Target: a minimum direct gap of 2.812 eV for Sr2CaWO6 (Fm-3m), within 0.005 eV. The pressure is varied in vdW-DF-cx runs with SIESTA. Runs are possible only at 0, 2, 4, 6 and 8 GPa.

Starting at 6 GPa gives 2.869 eV. The result is too high. To find the direction, a second run is made at 2 GPa, which gives 2.826 eV.

From the last two runs, a straight line points to about 0.7 GPa. Running at the nearest setting, 0 GPa, gives 2.803 eV. No setting meets the target 2.812 eV. The neighbouring settings 0 GPa and 2 GPa bracket it without either result falling within tolerance, and 0 GPa comes closest with 2.803 eV. Linear interpolation between them puts the target near 0.8 GPa.